**Finding the pressure that gives CdTe (wurtzite) a target band gap**

The task is to find the pressure at which CdTe (wurtzite) has a band gap of 0.775 eV, to within 0.007 eV. The calculations use PBE+D3(BJ) in VASP 6.6.1. Keep in mind that the structures were not relaxed with the same method: the relaxation was done with PBEsol. Only 0, 0.5, 1, 1.5 and 2 GPa can be chosen as settings for a run.

We begin with 0.5 GPa, which gives 0.815 eV.

We are above the target and need a second point to find the direction. At 0 GPa the result is 0.779 eV.

With this, we are within the tolerance of the target, and no further runs are needed.